# Effect of pressure on the volume per atom of ZnTe (zinc blende)

Goal: find the pressure at which ZnTe (zinc blende) has a volume per atom of 26.6 Å³, within 0.1 Å³. We use PET-MAD-S 1.6 calculations in UPET. The data set covers 0, 1, 2, 3 and 4 GPa and no other settings.

The search begins at 0 GPa, with a result of 28.5 Å³. The value so far is too high. Since pressure lowers the volume per atom, the next run uses 1 GPa. It gives 28.0 Å³. The last two runs give a linear estimate of about 3.8 GPa. The next run is at 4 GPa, the nearest available setting. It gives 26.5 Å³. This is close enough to 26.6 Å³. The search is complete.